Matching a target electron mean free path at 300 K within crystals that contain iridium

Goal: among 11 crystals that contain iridium, one with an electron mean free path at 300 K of 3.78 nm, within 0.50 nm. Candidates run one by one with PBEsol in the unnamed plane-wave code. The table gives the Fermi velocity of each candidate, taken from earlier calculations.

| candidate | structure | mean Fermi velocity (×10⁵ m/s) |
|---|---|---|
| PtIrW2 | Pmm2 | 5.529 |
| AgIrW2 | Pmm2 | 3.944 |
| PtRhIr2 | P4mm | 4.951 |
| CuAgRhIr | P3m1 | 3.855 |
| NbRhIr2 | P4/mmm | 6.121 |
| IrWGe2 | Heusler | 4.935 |
| TiAlIr | I4mm | 2.374 |
| NbPtIrRu | P4mm | 4.030 |
| TaAlIr2 | P4/mmm | 7.126 |
| CuIr | WC type | 2.999 |
| NiIrSi2 | Pmm2 | 5.452 |

For crystals that contain iridium, earlier results link a higher Fermi velocity mostly to a longer electron mean free path at 300 K, which guides the next choice.

Start with PtRhIr2. Its electron mean free path at 300 K is 7.79 nm. This is too high, so a crystal with a lower Fermi velocity is taken next: CuAgRhIr, whose Fermi velocity is 3.855 ×10⁵ m/s. It gives 7.27 nm. To bring the result down, CuIr was tried, having a lower Fermi velocity of 2.999 ×10⁵ m/s. It gives 3.71 nm. This is the crystal sought, found after three runs.